Target mean nearest-neighbour distance for SiGe2Pb (P-4m2): search over the biaxial strain in the (001) plane

It is to be determined at which biaxial strain in the (001) plane a mean nearest-neighbour distance of 2.5072 Å ± 0.0010 Å is obtained for SiGe2Pb (P-4m2). r2SCAN calculations are run in GPAW for this. Only the settings -1, -0.5, 0, +0.5 and +1 % can be used for the runs.

First, 0 % is tried. This gives 2.5151 Å. It is known that stretching a crystal usually moves its atoms apart. With the current value too high, the search was therefore moved to −1 %, which gave 2.5045 Å. The results at −1 % and 0 % lie on either side of the target. A run at −0.5 %, in between, gives 2.5098 Å. No available setting gives a result within the tolerance. The target of 2.5072 Å lies between the results for the neighbouring settings −1 % and −0.5 %, but neither result is close enough. The closest is −0.5 %, with 2.5098 Å. A straight line between the two results reaches 2.5072 Å at about −0.75 %.